The question addressed here is which of 12 crystals of space group P4/mmm that contain oxygen has a maximum zone-centre phonon frequency without LO shift of 782.2 cm⁻¹, within 7.0 cm⁻¹. The maximum zone-centre phonon frequency without LO shift is calculated with SevenNet-l3i5+D3(BJ) in SevenNet for one candidate at a time. Earlier calculations have already provided the bulk modulus for every candidate, and these values are collected below.

```
candidate  bulk modulus (GPa)
NaLiTa2O6               200.9
La2ScAlO6               184.8
Ba2ZrPbO6               131.8
NaLaSn2O6               156.9
Ba2TaAlO6               157.4
TaAlPb2O6               179.2
Sr2ScTaO6               156.2
RbNaTa2O6               192.0
BaCaHf2O6               166.9
Ca2TaAlO6               181.5
Sr2ScBiO6               125.1
Sr2ScNbO6               151.6
```

Previous results for crystals of space group P4/mmm that contain oxygen suggest a common trend: where the bulk modulus is higher, the maximum zone-centre phonon frequency without LO shift is mostly higher as well, and the search draws on this. The search opens with RbNaTa2O6, for which the maximum zone-centre phonon frequency without LO shift comes to 843.9 cm⁻¹. The result is too high, so a candidate with a lower bulk modulus is needed, and BaCaHf2O6, at 166.9 GPa, gives 800.8 cm⁻¹. From a straight line through the last two results, the target should correspond to a bulk modulus of roughly 156.1 GPa, and the nearest remaining candidate, Sr2ScTaO6 with 156.2 GPa, gives 790.8 cm⁻¹. Drawing a straight line through the two most recent results places the target near a bulk modulus of 147.0 GPa, so Sr2ScNbO6, the closest of those left at 151.6 GPa, is calculated next and yields 777.4 cm⁻¹. This crystal is therefore the one that was sought, and the search ends here.